At what biaxial strain in the (0001) plane would the volume per atom of BN (P-6m2) reach 9.39 Å³, within 0.03 Å³? Calculations with rev-vdW-DF2 in VASP 6.6.1 were used to find out. Only a fixed set of settings was available for the simulations: 0, +1, +2 and +3 %.

Starting at 0 %, the calculation returned 8.84 Å³. The value so far was too low. Since stretching a crystal usually gives it more volume, the next run used +1 %, which gave 9.02 Å³. A linear estimate from the last two runs put the target near +3.1 %, so the run was made at +3 %, the closest setting available. It gave 9.38 Å³. That settled it. The result lay within the tolerance, and three runs had been enough.

The table below lists every run described above, in the order in which it was made.

| strain (%) | volume per atom (Å³) |
|---|---|
| 0 | 8.84 |
| 1 | 9.02 |
| 3 | 9.38 |